Using r2SCAN+rVV10 in VASP 6.6.1, we look for the biaxial strain in the (0001) plane that brings the mean nearest-neighbour distance of InAg (WC type) to 2.9474 Å, within 0.0009 Å. We're limited here, because the only settings available for a run are 0, +1.5, +3 and +4.5 %.

Our opening run at 0 % yields 2.9496 Å.

The first run lay at the limit of the available settings, and its value is too high. Of the settings left, +1.5 % is taken next. The result is 2.9474 Å.

That is close enough, and with two runs made the search is finished.